For BiFeO3 (R3m), the pressure that gives a density of 9.55 g/cm³, within 0.05 g/cm³, is sought with PBEsol calculations in VASP. The search is limited to runs at 0, 4, 8, 12 and 16 GPa.

At 0 GPa, the result is 8.92 g/cm³. It is known that pressure raises the density. With the current value too low, the next setting is 8 GPa, giving 9.52 g/cm³. The result lies within tolerance, and the search is complete after two runs.